### On the biaxial strain in the (001) plane at which SiGe9 (I-4m2) attains a prescribed mean nearest-neighbour distance

To find the biaxial strain in the (001) plane that brings the mean nearest-neighbour distance of SiGe9 (I-4m2) to 2.465 Å within 0.002 Å, a series of PET-OMat-S calculations was run in UPET. Calculations are, however, available only at -2.4, -1.2, 0, +1.2 and +2.4 %, so the answer must be drawn from these settings alone.

The calculation at 0 % returns 2.477 Å. -1.2 % is the setting taken next. The reasoning is straightforward: the value is at present too high, and stretching a crystal usually moves its atoms apart. At -1.2 % the calculation gives 2.464 Å. As this is within the tolerance of the target, the search is complete, having required two runs in all.